Among 10 crystals that contain aluminium, the one with a band gap of 2.871 eV, within 0.100 eV, was sought. The band gap was calculated for one candidate at a time with WC in FLEUR. The geometries were taken from an earlier relaxation with PBE.

The following table gives the known mean atomic mass of every candidate.

| candidate | structure | mean atomic mass (u) |
|---|---|---|
| Al3Ag | P4/mmm | 47 |
| AlCu2Ru2 | I4/mmm | 71 |
| ScAlO3 | R3c | 24 |
| ScAlN2 | P-6m2 | 25 |
| AlNiCu2 | P2/m | 53 |
| Sc4AlInN6 | Cmmm | 34 |
| Mn2AlB2 | Cmmm | 32 |
| AlCoCu | P3m1 | 50 |
| AlGaBN3 | P3m1 | 25 |
| AlIn3O6 | R3 | 47 |

Among crystals that contain aluminium, a higher mean atomic mass has been found in earlier results to go mostly with a smaller band gap, and the choice of candidates was guided accordingly.

For ScAlO3, the first candidate, the calculation gave 4.646 eV. Too high a result led to the choice of a crystal with a higher mean atomic mass, namely Al3Ag (47 u), which yielded 0.000 eV. As the value fell short of the target, AlGaBN3, whose mean atomic mass is lower at 25 u, was calculated next and gave 2.884 eV. The result matches the target of 2.871 eV, and the search among the crystals was ended.